Crystals that contain indium screened for a given longitudinal speed of sound

Among 13 crystals that contain indium, one with a longitudinal speed of sound of 6.06 km/s ± 0.10 km/s is to be found. PET-OMAD-S calculations in UPET are made for one candidate at a time.

Values of mean nearest-neighbour distance, known for each candidate from previous calculations, are summarised in the following table.

```
candidate,mean nearest-neighbour distance (Å)
GaInB2N4 (P3m1),1.6986
Al2GaIn2Sb4As (C2),2.6435
ZnGaInSe4 (I-4),2.4587
GaInN2 (P3m1),1.9961
Al3InP4 (P-43m),2.3951
In8AsP7 (Fmm2),2.5494
AlIn5As6 (Cm),2.5605
InBSb2 (P-4m2),2.4558
GaInN2 (Cm),1.9972
Al2In2SbAs3 (R3m),2.5618
InCuO2 (P6_3/mmc),1.9121
Y2ScAlGaIn3N8 (Cm),2.2460
InBP2 (P3m1),2.1214
```

The candidates were chosen with the help of a trend seen in earlier results for crystals that contain indium: where the mean nearest-neighbour distance is larger, the longitudinal speed of sound is mostly lower.

1. The first candidate is Al2GaIn2Sb4As, for which 3.98 km/s is obtained.
2. The value lies below the target, and a candidate with a smaller mean nearest-neighbour distance is taken: InBP2 (2.1214 Å), which gives 5.81 km/s.
3. The linear estimate from the last two results is a mean nearest-neighbour distance of about 2.0501 Å. The remaining candidate nearest to that is GaInN2 (Cm), at 1.9972 Å, and it gave 6.10 km/s.

Since the result lies within the tolerance of the target, the search among the crystals is ended here, after three runs.